At what biaxial strain in the (001) plane does the density of InPt5P (P4/mmm) reach 16.597 g/cm³, to within 0.020 g/cm³? We answer this with calculations using MACE-MPA-0 in MACE. The set of available settings is limited to -1.5, -0.75, 0, +0.75 and +1.5 %.

The first calculation is made at -0.75 % and gives 16.666 g/cm³. At this stage the value is too high. We know that stretching a crystal usually lowers its density, so we move to 0 % and obtain 16.546 g/cm³. Between -0.75 % and 0 % the result passes through 16.597 g/cm³, but neither setting gives a value within the tolerance. The nearer one is 0 %, with 16.546 g/cm³. On a straight line between the two results, the target would sit at approximately -0.32 %.